The aim is to find, among 14 crystals of space group R3m, one with a mean nearest-neighbour distance of 2.225 Å, within a tolerance of 0.030 Å. The calculations use LDA in SIESTA and are done one candidate at a time.

Each candidate's mean atomic mass is known in advance and appears in the table below.

```
candidate	mean atomic mass (u)
Ge2Pb5C3	122
MgRuP2	47
BiAsTe2Se	124
ZnSnSb2	107
MgAu2Sn2Pb	144
MgSnCS	47
MgHgTeSe	108
Al2GaIn4P7	57
GeAs2Te2S2	77
TiGePTe2	81
Ge2Bi4Te5Se3	133
Al2TeSe2	68
GeBi2Te4	143
GaSbAs2	85
```

Among crystals of space group R3m, a higher mean atomic mass has mostly gone with a larger mean nearest-neighbour distance in earlier results. We use this to pick the next candidate. The search begins with Al2TeSe2, and the result is 2.588 Å. Since the result exceeds the target, the next choice is MgSnCS, whose mean atomic mass of 47 u is lower. It yields 2.213 Å. The search therefore ends with this crystal.